For Ca (fcc), the share of Ca replaced by Li is changed until the mean nearest-neighbour distance comes to 3.8625 Å, within 0.0400 Å. Method: PBEsol. Program: VASP. Runs are available only at 0, 25, 50, 75 and 100 %.

At 50 %, the first run gives 3.4094 Å. That is too low. One run does not show which way to go. A second run is made at 0 %. It gives 3.8587 Å. This meets the target of 3.8625 Å. No further runs.